The question is which pressure gives B6PN5 (R32) a lattice parameter a of 4.5549 Å, within 0.0009 Å. It was answered by calculations with rev-vdW-DF2 in Quantum ESPRESSO 7.5. Calculations are available only at the following settings: 0, 1, 2 and 4 GPa.

The first run, at 2 GPa, gives 4.5632 Å. The value so far is too high. Since pressure usually shortens the lattice parameters, the next setting to try is 4 GPa, which gives 4.5544 Å.

With 4.5544 Å at 4 GPa, the target of 4.5549 Å is met. In total the search used two runs. Interpolation between the runs gives about 3.89 GPa as the setting for exactly 4.5549 Å.